I wanted one of 9 crystals that contain selenium with a minimum direct gap of 1.02 eV, within 0.03 eV. The candidates were calculated one by one with r2SCAN in VASP 6.6.1. The table lists the mean atomic mass of each candidate, which was known beforehand:

| candidate | mean atomic mass (u) |
|---|---|
| Zn2Cd4Se5S (P3m1) | 83.9 |
| Zn2CdSeS2 (I-4m2) | 64.4 |
| Cd5HgSeS5 (Cm) | 83.5 |
| IrSnSe (P2_1/c) | 130.0 |
| Mg2PbSe3 (P-3m1) | 82.1 |
| K5AgSe3 (P-62m) | 60.0 |
| SiSe2 (P3_221) | 62.0 |
| HfZnCu2Se4 (I-42m) | 85.9 |
| Au3AsSe3 (R3c) | 129.0 |

Looking at earlier results for crystals that contain selenium, those with a higher mean atomic mass tend to have a smaller minimum direct gap. I used that to pick candidates.

1. Starting with Cd5HgSeS5, the calculated minimum direct gap is 1.10 eV.
2. That's above the target. Next is HfZnCu2Se4, whose mean atomic mass is higher at 85.9 u, and it gives 1.19 eV.
3. HfZnCu2Se4 went in the opposite direction to what the mean atomic mass suggested, so the mean atomic mass is only a rough guide. Since the result is above the target, I picked a crystal with a higher mean atomic mass, Au3AsSe3 with 129.0 u, and got 1.54 eV.
4. Au3AsSe3 went in the opposite direction to what the mean atomic mass suggested, so the mean atomic mass is only a rough guide. Since the result is above the target, I picked a crystal with a higher mean atomic mass, IrSnSe with 130.0 u, and got 1.01 eV.

It's within the tolerance, so this is the one. Total: four runs.